For MoSe2 (P6_3/mmc), the biaxial strain in the (11-20) plane required for a density of 6.679 g/cm³ within 0.010 g/cm³ is located by successive r2SCAN+D3(BJ) runs in VASP. Calculations are available only at the following settings: 0, +0.8, +1.6 and +2.4 %.

The first run, at +2.4 %, gives 6.592 g/cm³.

The result so far is too low. Given that stretching a crystal usually lowers its density, +1.6 % is chosen next and yields 6.683 g/cm³. The target of 6.679 g/cm³ is thus reached within tolerance after two runs.